Target: a work function of 4.24 eV within 0.04 eV, among 14 films with (100) faces. Each candidate is calculated in turn with PBE in GPAW.

Below are the mean nearest-neighbour distances of all candidates, as calculated earlier.

\begin{tabular}{lrrr}
\hline
candidate & crystal structure & film & mean nearest-neighbour distance (Å) \\
\hline
NbGa3(100) & I4/mmm & 7.7 Å & 2.6934 \\
Al3Ga(100) & – & 13 Å, Ga at the surface & 2.8245 \\
Ni2WMo2(100) & C2/m & 7.9 Å & 2.5578 \\
GeAs(100) & I4mm & 5.6 Å & 2.4973 \\
Hf2SiPb(100) & Pmn2\_1 & 5.9 Å & 2.7609 \\
Li3In(100) & I4/mmm & 6.3 Å & 2.8660 \\
Al6GaGe(100) & – & 13 Å, Ge at the surface & 2.8000 \\
TiW4(100) & C2/m & 6.5 Å & 2.6117 \\
ScVGe2(100) & Pmn2\_1 & 3.7 Å & 2.5852 \\
Ti3Al10Ag2(100) & – & 11 Å, Ag at the surface & 2.6804 \\
TiPt(100) & Pmma & 6.9 Å & 2.6914 \\
NbV(100) & Cmmm & 8.0 Å & 2.5775 \\
Co2NiB3(100) & – & 8 Å, Ni at the surface & 1.9273 \\
GaSn(100) & I-4m2 & 13.9 Å & 2.8790 \\
\hline
\end{tabular}

Earlier results for films with (100) faces show that a larger mean nearest-neighbour distance mostly goes with a smaller work function. This guides the choice of candidates.

Candidate 1 is Co2NiB3(100), with a work function of 4.55 eV. The result is too high, which points to a larger mean nearest-neighbour distance. The next candidate is therefore Ni2WMo2(100), with a mean nearest-neighbour distance of 2.5578 Å, and it gives 4.30 eV. Linear estimate for mean nearest-neighbour distance: about 2.7091 Å. Next NbGa3(100), the nearest remaining at 2.6934 Å: 4.39 eV. Contrary to the rule of thumb, NbGa3(100) moved the result away from the target. Something besides mean nearest-neighbour distance matters here. The search goes on. Since the value is too high, a crystal with a larger mean nearest-neighbour distance is chosen next. This is Al6GaGe(100), with 2.8000 Å, and it gives 4.26 eV. Close enough to 4.24 eV, so this is the crystal sought.